**A screen of cadmium-doped crystals by substitution energy**

Among 14 cadmium-doped crystals, the search looks for one with a substitution energy of 0.86 eV (within 0.08 eV). Each candidate is calculated separately with PET-MAD-S 1.6 in UPET. Previous calculations provide the distance to the site's neighbours of each candidate. They are summarised in the table below.

| candidate | crystal structure | defect | mean distance to neighbours (Å) |
|---|---|---|---|
| MoB4 | Immm | Cd-doped, cell of 25 atoms | 2.3405 |
| AuPd | R-3m | Cd-doped, +0.8% biaxial strain in the (0001) plane, cell of 32 atoms | 2.8316 |
| LiNi2P2 | I4/mmm | Cd-doped, cell of 25 atoms | 2.9263 |
| Ni3Sn | P6_3/mmc | Cd-doped, cell of 24 atoms | 2.6447 |
| ZnSnAsP | Pmm2 | Cd-doped, cell of 32 atoms | 2.5791 |
| MgIn3 | Cu3Au type | Cd-doped, cell of 32 atoms | 3.2488 |
| GaInTe2 | R-3m | Cd-doped, cell of 52 atoms | 3.0382 |
| Sc6In2CN | Fm-3m | Cd-doped, cell of 40 atoms | 3.1582 |
| Na3WN3 | Cc | Cd-doped, cell of 28 atoms | 2.3014 |
| AlGaInSb3 | P3m1 | Cd-doped, +1% biaxial strain in the (0001) plane, cell of 24 atoms | 2.7783 |
| NaBi | P4/mmm | Cd-doped, cell of 32 atoms | 3.4148 |
| In2Pt | antifluorite | Cd-doped, cell of 24 atoms | 2.8133 |
| In3Ni2 | P-3m1 | Cd-doped, cell of 30 atoms | 2.6800 |
| AlGa3SbAs3 | Amm2 | Cd-doped, cell of 32 atoms | 2.6206 |

Within cadmium-doped crystals, previous results show an opposite trend between the two properties: as the distance to the site's neighbours increases, the substitution energy mostly decreases. The next candidate is chosen with this in mind.

The search begins with Cd-doped Na3WN3, which gives 1.02 eV.

To bring the result down, the search picks a crystal with a larger distance to the site's neighbours: Cd-doped MoB4 (2.3405 Å). It gives 3.85 eV.

Against the rule of thumb, the result moved away from the target with Cd-doped MoB4. The distance to the site's neighbours does not account for everything, so the search goes on. To bring the result down, the search picks a crystal with a larger distance to the site's neighbours: Cd-doped MgIn3 (3.2488 Å). It gives 0.36 eV.

A linear estimate from the last two results places the target near a distance to the site's neighbours of 3.1187 Å. The closest remaining candidate is Cd-doped Sc6In2CN, at 3.1582 Å. It gives 0.84 eV.

It matches the target of 0.86 eV, so the search ends here.